## The work function of films that contain barium: a search for a given value

To identify which of 10 films that contain barium reaches a work function of 3.4 eV within 0.1 eV, the work function is calculated candidate by candidate with PBE as implemented in VASP 6.6.1.

Values of the mean nearest-neighbour distance are available from earlier calculations for all candidates and are collected in the table below.

| candidate | crystal structure | film | mean nearest-neighbour distance (Å) |
|---|---|---|---|
| BaMn2P2(101) | I4/mmm | 7.3 Å | 2.44 |
| Ba4BiSb(100) | I4mm | 10.7 Å | 3.55 |
| BaCaSi4(11-20) | – | 8 Å, Ba at the surface | 2.63 |
| BaSb2(010) | C2/m | 12.9 Å | 3.13 |
| Ba2InBi(010) | Amm2 | 5.3 Å | 3.30 |
| BaCo2As2(101) | I4/mmm | 11.4 Å | 2.48 |
| BaNi2As2(100) | I4/mmm | 6.2 Å | 2.53 |
| BaCr2As2(101) | I4/mmm | 11.8 Å | 2.62 |
| BaNi2P2(100) | I4/mmm | 7.9 Å | 2.42 |
| Ba2Sb(100) | I4/mmm | 10.6 Å | 3.52 |

The choice of candidates was guided by earlier results for films that contain barium, according to which those with a larger mean nearest-neighbour distance mostly show a smaller work function.

A value of 3.9 eV is found for the first candidate, BaCr2As2(101). This result is too high, so a crystal with a larger mean nearest-neighbour distance is taken next: BaSb2(010), with a mean nearest-neighbour distance of 3.13 Å. It gives 3.4 eV. The target of 3.4 eV is reached within the tolerance, and the search was completed after two runs with this crystal.